Here the question is at which biaxial strain in the (0001) plane the in-plane stress of Pb2TeSe (R-3m) comes to 0.7 GPa (within 0.1 GPa). Calculations with r2SCAN in VASP provide the answer. Runs are available at -1, -0.5, +0.5 and +1 % and at no other settings.

Our first calculation was done at +0.5 %. It yields 0.3 GPa.

The value so far is too low. Since more stretching needs more tensile stress, the next run moved to +1 %, which gave 0.7 GPa.

This is within the tolerance of the target value, so the search ends here after two runs.